We seek the biaxial strain in the (0001) plane that brings the band gap of Zn3HgS4 (P3m1) to 0.791 eV. The tolerance is 0.004 eV. Calculations use PBEsol in VASP. Calculations are available only at -2, -1, 0, +1 and +2 %.

We start at +2 %. This gives 0.835 eV. The search began at an end of the available settings. That result exceeds the target. The next candidate is +1 %, on the only side left. It yields 0.830 eV.

Still short of the target. A run further on, at −1 %, yields 0.789 eV. The tolerance is met, and the search ends here.